For Al2Ni (Immm), I searched for the shear strain between [010] and [001] that gives a Fermi velocity of 7.658 ×10⁵ m/s within 0.008 ×10⁵ m/s, using calculations with PBE in VASP. The settings available to me were 0, +1.2, +2.4 and +3.6 %, and no others.

I started at 0 % and got 7.721 ×10⁵ m/s. Since I had started at one end of the range and the result was too high, I could only move in one direction. I chose +2.4 % next, and it gave 7.653 ×10⁵ m/s. That is close enough to the target of 7.658 ×10⁵ m/s, and the search ended after two runs. If I interpolate between the runs, exactly 7.658 ×10⁵ m/s would be reached at about +2.22 %.